The question here is which of 12 crystals that contain magnesium has a minimum direct gap of 0.46 eV, within 0.09 eV. We calculate the minimum direct gap for one candidate at a time, using PBE+D3 in VASP.

Each candidate's mean atomic mass is already available and is shown in the table.

\begin{tabular}{lrr}
\hline
candidate & structure & mean atomic mass (u) \\
\hline
Mg3ZnO4 & Cmmm & 25 \\
Mg3As2 & P-3m1 & 45 \\
Mg4HgO5 & Immm & 38 \\
Mg3ZnS4 & Cmmm & 33 \\
MgHgTeSe & Pmm2 & 108 \\
MgSiN2 & R3m & 20 \\
CaMg4O5 & Immm & 22 \\
Mg3Zn2O5 & I4/mmm & 28 \\
MgSe & zinc blende & 52 \\
CaMgAsI & Pmm2 & 67 \\
Mg4CdO5 & Immm & 29 \\
MgTe & wurtzite & 76 \\
\hline
\end{tabular}

In crystals that contain magnesium, as earlier results show, the minimum direct gap mostly decreases as the mean atomic mass becomes higher. This served as our guide in the search. For Mg4CdO5, the first candidate, the calculated minimum direct gap is 2.80 eV. Since the value is too high, the next choice is MgTe, with a higher mean atomic mass of 76 u. Its result is 2.54 eV. The result is above the target. We therefore pick MgHgTeSe, whose mean atomic mass is higher at 108 u, and obtain 0.48 eV. This crystal is the one the search was after. Finding it took three runs in total.